Pressure as a control on the volume per atom of ZrRu (CsCl type)

Our target is a volume per atom of 16.540 Å³ for ZrRu (CsCl type), within 0.050 Å³. We vary the pressure and calculate each setting with PBE in SIESTA 5.4.2. We treat the settings as a discrete list: 0, 3, 6 and 12 GPa. A run at any value outside this list is not possible.

A first calculation at 0 GPa gives 17.538 Å³. So far the result is too high. We know that pressure lowers the volume per atom. This points us to 3 GPa, and the run there gives 17.266 Å³.

If we draw a straight line through the last two results, it hits the target near 11.0 GPa. At 12 GPa, the nearest setting, we obtain 16.561 Å³. The result matches 16.540 Å³ within the tolerance, which ends the search.

We now collect the runs above in one table, keeping the order in which they ran.

```
pressure (GPa)  volume per atom (Å³)
0                             17.538
3                             17.266
12                            16.561
```